The task is to find the pressure at which the change in volume per atom of ZnO (P4_2/mnm) reaches -0.98 %, within 0.10 %, using LDA calculations in SIESTA 5.4.2. Runs are possible at 1.5, 3, 4.5 and 6 GPa only, so the answer has to be one of these settings.

The search begins at 6 GPa, with a result of -3.99 %. With the first setting already at the limit of the range and its result too low, every remaining candidate lies on one side. Next in line is 3 GPa, with a result of -2.02 %. Linear estimation from the last two runs gives about 1.4 GPa. At 1.5 GPa, the closest setting available, the result is -1.02 %. That result lies close enough to -0.98 %, so no further run is needed.